# Finding a crystal with a given formation energy among crystals of four elements

We look for a crystal among 13 crystals of four elements whose formation energy is -2.53 eV/atom, to within 0.06 eV/atom. Candidates are calculated one by one with PBEsol in VASP.

Earlier calculations provide the mean nearest-neighbour distance for all candidates. They are collected here.

| candidate | mean nearest-neighbour distance (Å) |
|---|---|
| La2Ru6Si3Ge (P-6m2) | 2.5544 |
| CdPb2Te2S (P-3m1) | 2.9836 |
| Ba2MnIn2O6 (I4/mmm) | 2.1380 |
| TiNbSi3Ge (C2) | 2.5537 |
| LuScB2S6 (R-3) | 1.9741 |
| LiVNCl (P-6m2) | 2.1806 |
| Mn3Cu2PtSb3 (P3m1) | 2.5963 |
| NiPd2IrSi2 (P3m1) | 2.3889 |
| Co2NiPd3Si3 (Pm) | 2.2939 |
| Y3Sc3FeSb2 (Amm2) | 2.8513 |
| MnCuSO (Cm) | 2.0296 |
| Ba2CaBiN (P4/mmm) | 2.8307 |
| Sc2AlFeO6 (C2/m) | 1.8748 |

The choice is guided by what earlier results show for crystals of four elements: where the mean nearest-neighbour distance is larger, the formation energy is mostly higher as well.

Starting with Mn3Cu2PtSb3, we obtain 0.00 eV/atom. The result lies above the target, so the search moves to a smaller mean nearest-neighbour distance. Sc2AlFeO6, at 1.8748 Å, gives -2.54 eV/atom. The search therefore ends with this crystal.